**Finding a target density for ZnSiN2 (R-3m) by varying the biaxial strain in the (0001) plane**

Here we search for the biaxial strain in the (0001) plane that gives ZnSiN2 (R-3m) a density of 5.66 g/cm³, with a tolerance of 0.01 g/cm³, by running PBE calculations in VASP. Runs are available at -1.6, -0.8, 0, +0.8 and +1.6 % and at no other settings.

Starting at 0 %, the calculation returns 5.73 g/cm³. Our current value is too high. Because stretching a crystal usually lowers its density, the next run uses +1.6 %, and the result is 5.58 g/cm³. A linear estimate from the last two runs points to about +0.75 %. The nearest setting available is +0.8 %, and there the result is 5.65 g/cm³. We are now close enough to the target of 5.66 g/cm³, and the search is complete after three runs.

The table below lists every run described above, in the order in which it was made.

\begin{tabular}{lr}
\hline
strain (\%) & density (g/cm³) \\
\hline
0 & 5.73 \\
1.6 & 5.58 \\
0.8 & 5.65 \\
\hline
\end{tabular}